Selection of crystals that contain lanthanum by effective hole mass

The search looked for an effective hole mass of 2.01 mₑ, within 0.08 mₑ, among 12 crystals that contain lanthanum. Each candidate was calculated in turn in VASP at the mBJ level. Structural relaxation had been done beforehand with r2SCAN. Below, each candidate is listed with its minimum direct gap, taken from earlier calculations.

| candidate | minimum direct gap (eV) |
|---|---|
| LaLuO3 (P3m1) | 4.9 |
| LaTiNO2 (Pmma) | 1.6 |
| LaScCdO4 (I4mm) | 2.3 |
| LaSc5Al2O12 (Cm) | 5.0 |
| LaScAl2O6 (P4/mmm) | 2.8 |
| LaMgAlO4 (I4mm) | 4.2 |
| La2ScAlO6 (P-6m2) | 4.6 |
| LiLaTi2O6 (I-42m) | 3.0 |
| La2ScAlO6 (C2/m) | 4.3 |
| LaNbO4 (Cmmm) | 3.3 |
| LaHfNO2 (Pmma) | 1.9 |
| LaLuScAlO6 (R3) | 4.5 |

The search was guided by a trend seen earlier for crystals that contain lanthanum: where the minimum direct gap was larger, the effective hole mass was mostly larger as well.

The search began with La2ScAlO6 (C2/m), which gave 1.62 mₑ. Since the value fell short of the target, the next candidate was LaSc5Al2O12, with a larger minimum direct gap of 5.0 eV. Its result was 2.75 mₑ. Taking a linear estimate through the two latest results, the target corresponded to a minimum direct gap of about 4.5 eV. LaLuScAlO6 came nearest with 4.5 eV and gave 2.03 mₑ. This crystal matched the target of 2.01 mₑ, and the search was ended after three runs.